The question is which of 9 crystals of space group Pmm2 that contain phosphorus has a maximum zone-centre phonon frequency without LO shift of 382.6 cm⁻¹, within 10.0 cm⁻¹. I calculated candidates one at a time using PET-MAD-S 1.6 in UPET. The bulk modulus of each candidate is already known from earlier calculations, and I list it in the table below.

```
candidate   bulk modulus (GPa)
Al2In4AsP5               67.68
Hg4PTe2Br                30.75
AlGaBiP                  57.25
Ga4SbAsP2                65.31
Al4SbAsP2                67.12
In4Sb3P                  47.17
B4SbAsP2                142.26
TaRuP2                  200.70
In2B2AsP3                96.43
```

For crystals of space group Pmm2 that contain phosphorus, earlier results point to a pattern: a higher bulk modulus usually comes with a higher maximum zone-centre phonon frequency without LO shift. That is what I went by here.

1. For Hg4PTe2Br, the first one I calculated, the maximum zone-centre phonon frequency without LO shift is 317.1 cm⁻¹.
2. Too low. I moved to AlGaBiP, whose bulk modulus is higher at 57.25 GPa, and got 381.1 cm⁻¹.

That matches the target of 382.6 cm⁻¹ within the tolerance, so this crystal is the one, found after two runs.